Adjusting biaxial strain in the (110) plane to reach a chosen minimum direct gap in Rb2Se (antifluorite)

The task was to determine at which biaxial strain in the (110) plane Rb2Se (antifluorite) has a minimum direct gap of 1.936 eV to within 0.008 eV. I answered it with PBEsol+D3(BJ) runs in the unnamed code. All structures used here had first been relaxed with PBE. The available settings are limited to 0, +0.8, +1.6 and +2.4 %, and I have no runs at any other value.

The first run, at 0 %, gave 1.992 eV. I started at the end of the available range and got a value that was too high. That leaves only the settings on one side, and I continued with +0.8 %, which gave 1.954 eV.

The direction was right, the step too small. At +1.6 % I obtained 1.915 eV. This search stops without a setting that meets the tolerance. The target of 1.936 eV falls between the results of the adjacent settings +0.8 % and +1.6 %, and neither is close enough. The best available is +0.8 %, which gave 1.954 eV. A linear estimate between them places the target at about +1.17 %.